We want to find the thickness of a film with (10-10) faces at which ZnSe (wurtzite) has a band gap of 2.2 eV, allowing 0.1 eV either way. Each run is a calculation with PBE in GPAW 26.7.0. Runs are available at 3.5, 7, 10.5 and 14 Å and at no other settings.

Our starting point is 10.5 Å, which gives 1.7 eV.
That is too low. With one run we cannot yet tell which way to go, so we try 3.5 Å next and get 2.2 eV.
That result is close enough to 2.2 eV, and we can stop.